Calculations with rev-vdW-DF2 in CP2K were made for one candidate after another, to find among 13 crystals that contain molybdenum one with an effective hole mass of 0.770 mₑ within 0.020 mₑ. The crystal structures had been relaxed beforehand with PBE+D3(BJ). The band gap of each candidate was known from earlier calculations and is listed in the table below.

\begin{tabular}{lrr}
\hline
candidate & structure & band gap (eV) \\
\hline
WMo2Se3S3 & Cm & 0.7 \\
Mo5Te3Se7 & Cm & 0.7 \\
WMoTeSe3 & Pmn2\_1 & 0.7 \\
W3MoTe4Se4 & Pmm2 & 0.7 \\
WMoTe4 & Cm & 0.7 \\
W2MoSeS5 & Cm & 0.8 \\
W2MoSe2S4 & Cm & 0.8 \\
WMoSe2S2 & Pm & 0.7 \\
W2Mo2SeS7 & Cm & 0.8 \\
W3MoSe2S6 & Cm & 0.8 \\
W3MoSe6S2 & P3m1 & 0.6 \\
MoSe2 & R3m & 0.7 \\
NbReMo2S8 & Pm & 0.4 \\
\hline
\end{tabular}

Earlier results for crystals that contain molybdenum had shown that those with a larger band gap mostly had a smaller effective hole mass. This guided the choice of candidates.

The first candidate, W2MoSe2S4, gave an effective hole mass of 0.682 mₑ.

Since the value was below the target, the search moved to a smaller band gap with WMo2Se3S3, at 0.7 eV, which gave 0.763 mₑ.

With this result, the crystal that had been sought was found after two runs.